We ask which of 9 point defects in crystals that contain aluminium has a substitution energy of 2.483 eV, within 0.100 eV, and calculate the substitution energy one candidate at a time with PBEsol in VASP. The table below lists the distance to the site's neighbours of every candidate from earlier calculations.

```json
[
  {"candidate": "Al2SbAs", "crystal structure": "P-4m2", "defect": "P-doped, cell of 32 atoms", "mean distance to neighbours (Å)": 2.424},
  {"candidate": "AlIn3As3P", "crystal structure": "P3m1", "defect": "Cd-doped, cell of 32 atoms", "mean distance to neighbours (Å)": 2.556},
  {"candidate": "Al4B3As6N", "crystal structure": "Cm", "defect": "Si-doped, cell of 42 atoms", "mean distance to neighbours (Å)": 2.405},
  {"candidate": "Al4Sb3P", "crystal structure": "Pmm2", "defect": "Si-doped, +2% biaxial strain in the (001) plane, cell of 32 atoms", "mean distance to neighbours (Å)": 2.477},
  {"candidate": "Zr3TaAl2C2", "crystal structure": "P3m1", "defect": "B-doped, cell of 32 atoms", "mean distance to neighbours (Å)": 2.305},
  {"candidate": "Al3InO6", "crystal structure": "R3", "defect": "Ce-doped, cell of 40 atoms", "mean distance to neighbours (Å)": 2.249},
  {"candidate": "LiAl4Cu3O8", "crystal structure": "C2", "defect": "Zn-doped, cell of 32 atoms", "mean distance to neighbours (Å)": 1.990},
  {"candidate": "AlGaIn2O6", "crystal structure": "P-6m2", "defect": "Pb-doped, cell of 30 atoms", "mean distance to neighbours (Å)": 2.322},
  {"candidate": "AlB2AsP2", "crystal structure": "Imm2", "defect": "Sn-doped, cell of 30 atoms", "mean distance to neighbours (Å)": 2.486}
]
```

Earlier results for point defects in crystals that contain aluminium show that those with a larger distance to the site's neighbours mostly have a lower substitution energy. This guides the choice of candidates.

1. We begin with Si-doped Al4Sb3P, which gives 1.614 eV.
2. The result falls short of the target. We therefore pick Si-doped Al4B3As6N, whose distance to the site's neighbours is smaller at 2.405 Å, and obtain 0.133 eV.
3. The result for Si-doped Al4B3As6N moves away from the target, against the rule of thumb, so the distance to the site's neighbours is not all that counts. The search goes on. Since the value lies below the target, we choose a smaller distance to the site's neighbours and calculate Ce-doped Al3InO6 (2.249 Å), which gives 2.502 eV.

This crystal meets 2.483 eV, and the search concludes.